Among 13 crystals that contain bromine, the one with a maximum zone-centre phonon frequency without LO shift of 297.4 cm⁻¹ is to be found, to within 10.0 cm⁻¹. The candidates are calculated one at a time in the unnamed plane-wave code with PBEsol. From earlier calculations, the bulk modulus is already available for every candidate. These values are shown below.

```
candidate	structure	bulk modulus (GPa)
InBr	Cmcm	22.20
Rb4Br3Cl	Im-3m	17.65
Cs4Br3Cl	Im-3m	16.35
Li5BrCl4	I4/mmm	33.16
K4Br3Cl	Im-3m	19.17
RbGe2AsBr2	P-6m2	36.06
LaSc2S4Br	P4/mmm	57.21
Pb5Br8Cl2	P4/n	33.19
Cs2TiBr3Cl3	R3m	11.16
Cs5RbBr6	P-3m1	12.72
LiCuBrCl	P3m1	37.53
LiCuIBr	P3m1	28.67
Li6BrClO2	P4/mmm	54.01
```

Earlier results for crystals that contain bromine show that those with a higher bulk modulus mostly have a higher maximum zone-centre phonon frequency without LO shift. This is used to guide the choice of the next candidate. The first candidate is LiCuBrCl, for which a maximum zone-centre phonon frequency without LO shift of 371.4 cm⁻¹ is obtained. This result is too high, so a crystal with a lower bulk modulus is chosen next: LiCuIBr, whose bulk modulus is 28.67 GPa. It gives 302.2 cm⁻¹. The crystal that was sought has thus been found.